## Finding the strain along [001] under uniaxial stress that gives YSc2AlN4 (I4/mmm) the wanted mean nearest-neighbour distance

At what strain along [001] under uniaxial stress does the mean nearest-neighbour distance of YSc2AlN4 (I4/mmm) come to 2.08 Å, within 0.01 Å? This is settled by calculations with VASP using PBE. In practice this question can only be addressed at -3.6, -2.4, -1.2 and 0 %, since these are the only settings at which runs are possible.

The first run, at 0 %, gives 2.16 Å. The result so far was too high, and since stretching a crystal usually moves its atoms apart, the next run used -2.4 %, which gave 2.11 Å. Drawing a straight line through the last two points suggests roughly -3.8 %, so the run is made at the nearest setting, -3.6 %, which yields 2.08 Å. This value is within the tolerance of the target, so no further runs were needed, and the search was complete after three runs.